**Tuning the mean nearest-neighbour distance of Fe2NiPdPt2 (Cm) by strain along [100] under uniaxial stress**

The task in this entry is to find the strain along [100] under uniaxial stress at which the mean nearest-neighbour distance of Fe2NiPdPt2 (Cm) comes to 2.5928 Å, with a tolerance of 0.0010 Å. I use EAM in LAMMPS. I can only run calculations at the following settings: 0, +1.2, +2.4 and +3.6 %.

Beginning with 0 %, I get 2.5837 Å. The value so far is too low. Since stretching a crystal usually moves its atoms apart, I move to +1.2 %, which gives 2.5922 Å. This result lies close enough to 2.5928 Å, and the search ends after two runs.